Reaching a chosen volume per atom in WMoO6 (Imma) by adjusting pressure

At which pressure does the volume per atom of WMoO6 (Imma) reach 14.559 Å³, within 0.030 Å³? To answer this, calculations with MACE-MPA-0 in MACE 0.3.16 are run at several settings. The settings available for the runs are limited to 0, 2, 4 and 6 GPa.

Starting at 4 GPa, we obtain 14.165 Å³. The result up to this point is too low. It is known that pressure lowers the volume per atom, so the setting has to be shifted accordingly, and with 2 GPa the calculation gives 14.349 Å³.

The linear estimate based on the two most recent runs is about -0.3 GPa. Since 0 GPa is the nearest setting available, we calculate there and find 14.566 Å³. The result is close enough to the target value of 14.559 Å³ to fall within the tolerance, and the search is complete after three runs.

For reference, every run discussed so far is collected in the following table, in the order in which it was carried out.

```json
[
  {"pressure (GPa)": 4, "volume per atom (Å³)": 14.165},
  {"pressure (GPa)": 2, "volume per atom (Å³)": 14.349},
  {"pressure (GPa)": 0, "volume per atom (Å³)": 14.566}
]
```